Target: a volume per atom of 22.05 Å³ within 0.20 Å³, among 8 crystals of space group P3m1. Each candidate is calculated in turn with LDA in SIESTA 5.4.2. The mean atomic mass of each candidate is already known:

```
candidate   mean atomic mass (u)
Ti2SeS3                    45.15
Zn5Hg3SeS7                 77.00
MnHgTeSe                  115.52
NbBrN                      62.27
VGe2Sb                     79.49
ZrTaTeS3                   82.66
ZrSeS                      67.42
InBPN                      42.65
```

In earlier results for crystals of space group P3m1, the volume per atom is mostly larger where the mean atomic mass is higher. Candidates are chosen accordingly.

1. The first candidate is Ti2SeS3, with a volume per atom of 18.36 Å³.
2. Since the value is too low, the search moves to a higher mean atomic mass: NbBrN (62.27 u), giving 16.60 Å³.
3. The result for NbBrN goes the wrong way, showing that mean atomic mass is not all that counts. The search continues. To bring the value up, VGe2Sb with a higher mean atomic mass (79.49 u) is calculated next: 21.92 Å³.

This crystal meets the target 22.05 Å³ within the tolerance and ends the search after three runs.